The target was a lattice parameter c of 5.685 Å for Co2NiRuSi8 (P4/mmm), within 0.003 Å, reached by varying the pressure. The calculations used SevenNet-l3i5 in SevenNet 0.13.0. Runs were possible only at 0, 2, 4, 6 and 8 GPa.

Run 1 was made at 0 GPa and gave 5.733 Å. It is known that pressure usually shortens the lattice parameters. Because the current value was too high, 4 GPa was chosen next. It gave 5.700 Å. From a straight line through the last two points, the target lay at about 5.8 GPa. A run at the nearest available setting, 6 GPa, returned 5.686 Å. This was within the tolerance, and the search for 5.685 Å ended after three runs.